We search among 12 crystals that contain silicon for one whose bulk modulus equals 81.0 GPa to within 7.0 GPa. Each candidate is calculated in turn, using MACE-MPA-0 in MACE.

The table below lists, for each candidate, the volume per atom obtained in earlier calculations.

| candidate | volume per atom (Å³) |
|---|---|
| Ti2SiGe (Pmn2_1) | 15.4 |
| ZrFe6Si6 (P6/mmm) | 12.2 |
| HfTa2Si6 (C222) | 15.0 |
| NbW2Si5Ge (Cm) | 14.1 |
| LuTaSi2O8 (I-4m2) | 11.1 |
| VMn2Si (Heusler) | 11.5 |
| HfSi2GeO8 (P2_1) | 18.3 |
| Si5C (C2/m) | 16.9 |
| MgAg2SiS4 (P1) | 22.3 |
| Si4Ge3Pb4C5 (Pm) | 18.4 |
| ZrSiO (P4/nmm) | 13.3 |
| PtIr3Si2Ge2 (Pm) | 15.4 |

Earlier results for crystals that contain silicon show that those with a larger volume per atom mostly have a lower bulk modulus. This trend guides the choice of which candidate to try next. For the first candidate, VMn2Si, the bulk modulus is found to be 231.3 GPa. Being above the target, the result points toward a larger volume per atom, so we calculate HfSi2GeO8 (18.3 Å³) and find 23.6 GPa. From the last two points, a straight line reaches the target at a volume per atom of about 16.4 Å³. We therefore calculate Si5C, whose volume per atom of 16.9 Å³ is closest, and obtain 76.1 GPa. This is within the tolerance around the target of 81.0 GPa, so the crystal sought has been found.